Calculations with r2SCAN+D3(BJ), run in GPAW, can tell us at which biaxial strain in the (0001) plane the density of MgCdPI (P3m1) comes to 4.012 g/cm³, within a tolerance of 0.006 g/cm³. The calculations can only be carried out at a fixed set of settings, namely -1, -0.5, 0, +0.5 and +1 %.

We begin at 0 %, which gives 3.984 g/cm³. With the current result too low, physics offers a clear hint: stretching a crystal usually lowers its density. Following that hint, the search moves to -0.5 %, which gives 4.013 g/cm³. This is close enough to the target of 4.012 g/cm³, so the search stops after two runs. If we interpolate between the runs, the setting for exactly 4.012 g/cm³ comes out at about -0.483 %.